Finding the share of Al replaced by Sc at which AlGaO3 (Cm) reaches a set lattice parameter b

For AlGaO3 (Cm) I look for the share of Al replaced by Sc that brings the lattice parameter b to 3.01 Å, give or take 0.01 Å, using MACE-MPA-0 in MACE. I can only run the calculations at 0, 25, 50, 75 and 100 %.

Starting point: 50 %, giving 3.11 Å.

That is too high, and one run does not tell me which way to move, so I try 100 % next. It gives 3.20 Å.

Moving this way makes it worse, so the next run is at 0 % instead. Result: 3.01 Å.

The result matches the target of 3.01 Å closely enough, so I end the search.